Determination of the thickness of a film with (111) faces that yields a prescribed mean nearest-neighbour distance in Nb (bcc)

For Nb (bcc), the thickness of a film with (111) faces giving a mean nearest-neighbour distance of 2.701 Å within 0.010 Å is searched for, using PET-MAD-S 1.6 as implemented in UPET 0.3.1. The settings considered here are restricted to 3.8, 8.5, 13.2 and 17.9 Å.

Starting at 13.2 Å, the calculation gives 2.739 Å. The value is too high. To determine which way the setting should be changed, a further run is performed at 17.9 Å, which gives 2.774 Å. As the last step led away from the target, the setting is moved the other way, to 8.5 Å, resulting in 2.694 Å. The required setting is 8.5 Å, for which 2.694 Å is found.

The following table gathers every run reported here, in order of execution.

| thickness (Å) | mean nearest-neighbour distance (Å) |
|---|---|
| 13.2 | 2.739 |
| 17.9 | 2.774 |
| 8.5 | 2.694 |